Here we want to know what biaxial strain in the (0001) plane brings the band gap of ScInN2 (P3m1) to 1.34 eV, within a tolerance of 0.04 eV. Each step is a calculation with PBEsol using GPAW. In this tutorial, the only settings we can run are 0, +1.2, +2.4 and +3.6 %.

At +3.6 %, the first run comes out at 0.53 eV.
Because we started at an extreme setting and the result was too low, there is only one direction left to go. Next comes +2.4 %, which gives 1.13 eV.
Since the last step helped but did not go far enough, we continue to +1.2 %, which yields 1.34 eV.
We are now within the tolerance, which ends the search after three runs.